# Screening crystals that contain indium by formation energy

We search among 13 crystals that contain indium for one with a formation energy of -0.51 eV/atom within 0.03 eV/atom, computing one candidate after the other with PBE in CP2K 2026.2. Earlier calculations supply the mean nearest-neighbour distance for all candidates. We list them in the table below.

```
candidate           structure  mean nearest-neighbour distance (Å)
Al2GaInSb4              I-42m                               2.7197
Ga5InSbAs5               P3m1                               2.5164
InAuTe2                   R3m                               2.8042
Ga3In2SbAs4               R3m                               2.5756
Al3GaIn2N6                 Cm                               1.9615
Al2InSb3                 P3m1                               2.7231
In5Ag4Au2Sn                Cm                               2.8864
Zr2HfIn               Heusler                               3.0683
ScInO3       cubic perovskite                               2.1996
GaIn5SbP5                P3m1                               2.5696
In2Cd3Pt3                Pmm2                               2.8630
AlIn3P4                  Amm2                               2.4850
InGeSbS4                I-4m2                               2.6707
```

Among crystals that contain indium, a larger mean nearest-neighbour distance mostly goes with a higher formation energy, according to earlier results. This guides our choice of candidates.

We start with Al2InSb3, which gives -0.16 eV/atom. That is too high, so we take a crystal with a smaller mean nearest-neighbour distance: AlIn3P4, with 2.4850 Å. It gives -0.36 eV/atom. A straight line through the last two results places the target at a mean nearest-neighbour distance of about 2.3064 Å. Among the remaining candidates, ScInO3 comes nearest, with 2.1996 Å, and gives -1.78 eV/atom. The results so far and the search rule put the mean nearest-neighbour distance of the wanted crystal between 2.1996 Å and 2.4850 Å. No untried candidate falls in that range, so the search ends without a match. The closest result belongs to AlIn3P4, with -0.36 eV/atom.